We seek the biaxial strain in the (001) plane at which BaTiO3 (cubic perovskite) has a density of 5.84 g/cm³, within 0.01 g/cm³. The calculations use PET-OMat-S in UPET. We can run the calculation at -1.6, -0.8, 0, +0.8 and +1.6 %, and at no other setting.

A run at 0 % comes first. It returns 5.90 g/cm³. The value so far is too high. We know that stretching a crystal usually lowers its density. The next setting is therefore +1.6 %. It gives 5.78 g/cm³. Draw a straight line through the last two points. It meets the target near +0.80 %. At +0.8 %, the closest setting, we get 5.84 g/cm³. This is within tolerance. The answer is +0.8 %, where the value is 5.84 g/cm³. The search used three runs.